Our target is an in-plane stress of −8.80 GPa for MoP2 (Cmc2_1), within 0.80 GPa. We vary the biaxial strain in the (100) plane and calculate each setting with vdW-DF3-opt1 in Quantum ESPRESSO. We treat the settings as a discrete list: -2, -1, +1 and +2 %. A run at any value outside this list is not possible.

We begin at −1 %, which gives −4.17 GPa. The last value is too high, and more stretching needs more tensile stress. So we step to −2 %, where the calculation returns −8.47 GPa. That value lies close enough to the target, −8.80 GPa, and we stop after two runs.